Biaxial strain in the (0001) plane required for a given volume per atom in Al3Sb2N (P3m1)

Calculations with PBE in CP2K locate the biaxial strain in the (0001) plane that brings the volume per atom of Al3Sb2N (P3m1) to 22.16 Å³, within 0.05 Å³. The computed data cover only the settings -3.6, -2.4, -1.2 and 0 %.

Run one, at -1.2 %, gives 22.55 Å³. The result is too high, and because stretching a crystal usually gives it more volume, the correction points toward -3.6 %. The run there gives 21.85 Å³.

A linear estimate places the target at about -2.5 %. The run at the nearest setting, -2.4 %, yields 22.19 Å³. The target of 22.16 Å³ is thus met within the tolerance.